We look for the share of Al replaced by Ga that brings the volume per atom of MgAl2O4 (spinel) to 9.762 Å³ within 0.050 Å³, calculating with SevenNet-l3i5 in SevenNet. Within this protocol, a run can be made at each of 0, 25, 50, 75 and 100 %, and at no setting outside this list.

We begin at 50 %, which yields 10.270 Å³. The result exceeds the target. With only one run the direction is unclear, so 0 % is tried as a second point and gives 9.742 Å³. With this the target of 9.762 Å³ is met within the tolerance, and the search is complete.